A formation energy of −1.060 eV/atom, within 0.060 eV/atom, is sought among 8 crystals of space group R3. The formation energy of each candidate is obtained separately from a PBE calculation in GPAW 26.7.0. Already known for all of them, the mean atomic mass is shown in the following table.

```
candidate   mean atomic mass (u)
Ti3InO6                       35
Al4Co3Ni                      43
MgZn3Cd2O6                    45
Sc3AlO6                       26
AlNi2SbO6                     36
V2CdGeO6                      38
Fe2RuBiO6                     52
AlFeBi2O6                     60
```

Among crystals of space group R3, a higher mean atomic mass has generally gone together with a higher formation energy in earlier results, which helps to decide which candidate to try. The first candidate is Sc3AlO6, with a calculated formation energy of −3.342 eV/atom. That is too low, so a crystal with a higher mean atomic mass is chosen next: Fe2RuBiO6, whose mean atomic mass is 52 u. It gives −1.025 eV/atom. The value is close enough to the target of −1.060 eV/atom, so the search ends with this crystal.